Target: a density of 4.1 g/cm³ for In2AsP (P-4m2), within 0.1 g/cm³. Setting varied: share of In replaced by Al. Method: SevenNet-l3i5 in SevenNet. Values are available at 0, 25, 50, 75 and 100 %. Other settings have no entries.

The first run, at 25 %, gives 4.6 g/cm³.

Too high. A single run gives no direction, so we try 50 %. The result is 4.1 g/cm³.

That is within the tolerance. In total the search took two runs.